**Finding the right biaxial strain in the (0001) plane for a chosen minimum direct gap in AlGaIn2O6 (R3)**

The goal is a minimum direct gap of 2.206 eV for AlGaIn2O6 (R3), give or take 0.010 eV. The question is what biaxial strain in the (0001) plane gets there. We use PBE calculations in VASP to find out. Runs were possible at a fixed set of settings only. These were -4.5, -3, -1.5 and 0 %.

A first calculation at 0 % gives 2.094 eV. A value that is too low at an end of the range leaves just one direction to go. So the search moves to -3 %. This run gives 2.273 eV. A linear estimate from the last two results points to about -1.9 %. We run the closest setting, -1.5 %, and get 2.209 eV. That meets the target of 2.206 eV, so the search is over.

Below is a list of every run, from first to last.

```
strain (%)  minimum direct gap (eV)
0                             2.094
-3                            2.273
-1.5                          2.209
```